Searching crystals of space group I4mm for a target density of states near the Fermi level

Using FLEUR with LDA (VWN), we go through 9 crystals of space group I4mm, one at a time, to find a density of states near the Fermi level of 0.42 states/eV per atom within 0.01 states/eV per atom. Structural relaxation was done in a separate step with PBEsol, ahead of these calculations.

For every candidate, the mean atomic mass is already known and listed here.

| candidate | mean atomic mass (u) |
|---|---|
| WSiGe | 95 |
| AlNiCu | 50 |
| In4Bi3Sb | 151 |
| SnAs | 97 |
| VSiGe | 51 |
| SnSb | 120 |
| TaSiGe | 94 |
| SnP | 75 |
| Hf2TiNb2C5 | 65 |

We let earlier results for crystals of space group I4mm guide the choice. In those, the ones with a higher mean atomic mass mostly have a lower density of states near the Fermi level. The first candidate is AlNiCu, with a density of states near the Fermi level of 0.44 states/eV per atom. Since the result is above the target, we pick a crystal with a higher mean atomic mass, namely VSiGe (51 u). It gives 0.42 states/eV per atom. That matches the target of 0.42 states/eV per atom, so this is the crystal we were looking for, found after two runs.